At which thickness of a film with (10-10) faces does the band gap of ZnS (wurtzite) come to 2.223 eV, within 0.008 eV? This is determined with PBEsol in GPAW 26.7.0. No settings other than 6.6, 9.8, 13.1 and 16.4 Å were considered in the runs.

A first run at 6.6 Å gives 2.359 eV. The first run was made at the extreme setting and gave a value that is too high, so only settings on one side remain. The next run, at 13.1 Å, gives 2.224 eV. The target is thus met within the tolerance after two runs.